**Mean nearest-neighbour distance across crystals that contain copper: finding a match to the target**

Among 11 crystals that contain copper, I looked for one with a mean nearest-neighbour distance of 2.237 Å (within 0.010 Å), calculating the candidates one after another with PET-OMat-S in UPET 0.3.1.

The mean atomic mass, known beforehand for all candidates, is given in the table below.

```
candidate          mean atomic mass (u)
CdCu2SiS4 (Aem2)                   49.5
Mg2InCuS4 (I-42m)                  44.4
NiCu3 (P4/mmm)                     62.3
TaCuAgPt (Pmmm)                   136.9
CoCu2Ag (P4/mmm)                   73.5
Mn2NiCu (R3m)                      58.0
CuSbTe2 (R3m)                     110.1
In4Cu3 (I4/mmm)                    92.8
CoCuAg4Sn2 (Pm)                    98.9
FeCuSbAs (P3m1)                    79.0
CuAu2Br2Cl (P3m1)                 108.8
```

The choice of candidates is guided by earlier results for crystals that contain copper, in which a higher mean atomic mass has mostly gone together with a larger mean nearest-neighbour distance.

The search begins with TaCuAgPt, for which the mean nearest-neighbour distance is 2.751 Å. That is too high, so the next candidate should have a mean atomic mass that is lower: CdCu2SiS4, with 49.5 u. It gives 2.239 Å. This crystal fits the requirement, so no further candidates need to be checked.